**The strain along [001] under uniaxial stress that gives Zr2HfTiO8 (P-42m) a chosen density**

The target is a density of 7.124 g/cm³ for Zr2HfTiO8 (P-42m), within 0.005 g/cm³. The setting to vary is strain along [001] under uniaxial stress. Each run uses LDA in SIESTA 5.4.2. The settings at which a calculation may be performed are restricted to -3, -2, -1 and 0 %.

A first calculation at 0 % gives 7.091 g/cm³.

So far the result was too low. It is known that stretching a crystal usually lowers its density. That pointed to -2 % as the next setting. The run gave 7.154 g/cm³.

The last two runs give a straight line. That line hits the target at roughly -1.0 %. So the next run is at -1 %. It yields 7.122 g/cm³.

This is within the tolerance. The search ends here.